# Solution: tuning the volume per atom of Sr2Al2GaGe (Pmm2) through the biaxial strain in the (100) plane

I search for the biaxial strain in the (100) plane at which the volume per atom of Sr2Al2GaGe (Pmm2) comes to 26.44 Å³, accepting a deviation of 0.05 Å³. Each run is a PET-OMat-S calculation in UPET. For the calculations, I am limited to -0.75, 0, +0.75 and +1.5 %.

My first calculation is at -0.75 %, and the result is 26.15 Å³. 0 % is the next setting I try, because the value is too low and stretching a crystal usually gives it more volume. It yields 26.47 Å³. I am now within the tolerance of the target and stop after two runs. Interpolating between the runs, I would expect exactly 26.44 Å³ at about -0.070 %.